For MgAg2 (Immm), we search for the strain along [001] under uniaxial stress that gives a Fermi velocity of 12.338 ×10⁵ m/s, with a tolerance of 0.007 ×10⁵ m/s. The calculations use LDA in VASP 6.6.1. Calculations are limited to this set: -2.25, -1.5, -0.75 and 0 %.

At 0 %, our first calculation gives 12.324 ×10⁵ m/s.

The first run, at the outermost setting, gave a value that is too low. With that, the search can only move in one direction. Next comes -1.5 %, with a result of 12.412 ×10⁵ m/s.

Since the target falls between the runs at -1.5 % and 0 %, the next run is at -0.75 %, between the two. The result is 12.343 ×10⁵ m/s.

This is within the tolerance of the target, so the search stops here.